For CsPbBr3 (cubic perovskite), the pressure that gives a minimum direct gap of 1.261 eV, within 0.040 eV, is sought with r2SCAN calculations in GPAW 26.7.0. Structures were relaxed beforehand with PBEsol. The search is limited to runs at 0, 1.5, 3 and 4.5 GPa.

Starting at 0 GPa gives 1.825 eV. The first run used the extreme setting and gave a value that is too high, so only settings on one side remain. The next is 1.5 GPa, which gives 1.526 eV. A straight line through the last two runs reaches the target at about 2.8 GPa. The nearest available setting, 3 GPa, gives 1.258 eV. That meets the target of 1.261 eV within tolerance. The search stops here, after three runs.

Table of runs, in order of execution:

```json
[
  {"pressure (GPa)": 0, "minimum direct gap (eV)": 1.825},
  {"pressure (GPa)": 1.5, "minimum direct gap (eV)": 1.526},
  {"pressure (GPa)": 3, "minimum direct gap (eV)": 1.258}
]
```